# The bulk modulus of crystals of four elements and the choice of a suitable crystal

Among 11 crystals of four elements, one is sought whose bulk modulus equals 102.04 GPa within 6.00 GPa. The candidates are calculated one after the other with MACE-MPA-0+D3(BJ) in MACE.

The values of formation energy from earlier calculations are collected in the following table.

```
candidate	structure	formation energy (eV/atom)
YSc9Ga2N12	C2/m	-1.729
AlCd2AgTe4	I-42m	-0.311
Na2ZnSnO4	P1	-1.847
LaAlSi2O7	C2	-3.226
LiTa2AgO6	Cmmm	-2.477
Ba2SnPbO6	Fm-3m	-2.191
Mg2CdSeS2	Cmc2_1	-1.169
Y2Sc2InN5	I4mm	-1.501
Ga2Tl2TeSe3	P3m1	-0.306
RbBH8O7	P-1	-1.426
Ga2In2Sb3As	Cm	-0.107
```

Among crystals of four elements, the bulk modulus has in earlier results mostly fallen as the formation energy rises, and the search is guided accordingly.

The first crystal calculated is Ga2In2Sb3As, with a result of 50.19 GPa. The result lies below the target. The next choice is therefore AlCd2AgTe4, whose formation energy of −0.311 eV/atom is lower. Its result is 41.58 GPa. The rule of thumb fails for AlCd2AgTe4, whose result moved away from the target. The formation energy is thus not decisive on its own, and further candidates are calculated. To raise the result, the search moves to a lower formation energy: Mg2CdSeS2, with −1.169 eV/atom, gives 52.83 GPa. The value is too low. Taking Na2ZnSnO4 next, whose formation energy is −1.847 eV/atom and thus lower, gives 100.63 GPa. As this agrees with the target value of 102.04 GPa within the tolerance, this crystal is the one sought.